Which of 15 films that contain aluminium has a band gap of 0.467 eV, within 0.100 eV? To find out, I calculated the band gap for one candidate at a time. I used PBEsol in VASP. We begin with known values. The following table gives the mean nearest-neighbour distance of each candidate from earlier calculations.

```
candidate	crystal structure	film	mean nearest-neighbour distance (Å)
YSc2AlInN5(010)	Imm2	4.6 Å	2.155
Sc3AlN4(010)	P2_1/m	4.6 Å	1.968
Zr3Ta5Al2N5(100)	–	8 Å, Al at the surface	2.089
Al2InAs3(11-20)	P3m1	4.1 Å	2.439
AlGa3As2P2(11-20)	R3m	5.9 Å	2.378
Al3AsP2(11-20)	P3m1	9.8 Å	2.360
AlPt(001)	P2_13	9.8 Å	2.538
LiAl2Rh(110)	Heusler	12.7 Å	2.541
Al7Ga2Pt6(10-10)	–	11 Å, Ga at the surface	2.480
AlInO3(11-20)	R3c	7.7 Å	1.906
AlN(110)	–	11 Å, Al at the surface	1.856
GaAlN2(110)	P4/mmm	10.4 Å	2.047
Li2AlGaO4(010)	C2/m	5.7 Å	1.867
AlFe2B2(100)	Cmmm	5.8 Å	1.968
AlNiCu2(110)	–	8 Å, Ni at the surface	2.415
```

We use a trend to guide the search. For films that contain aluminium, earlier results link a larger mean nearest-neighbour distance to a smaller band gap in most cases.

First, AlNiCu2(110) is calculated. The result is 0.000 eV. Since the value is too low, the search moves to a smaller mean nearest-neighbour distance. The next candidate is Al3AsP2(11-20), with 2.360 Å. It gives 0.809 eV. From the last two results, a straight line points to a mean nearest-neighbour distance near 2.383 Å. Among those left, AlGa3As2P2(11-20) has the closest value, 2.378 Å. The calculation gives 0.237 eV. After three runs, no matching crystal was found. The search rule and the earlier results set the expected mean nearest-neighbour distance between 2.360 Å and 2.378 Å. However, no untried candidate has a mean nearest-neighbour distance in this interval. The nearest result belongs to AlGa3As2P2(11-20), with a value of 0.237 eV.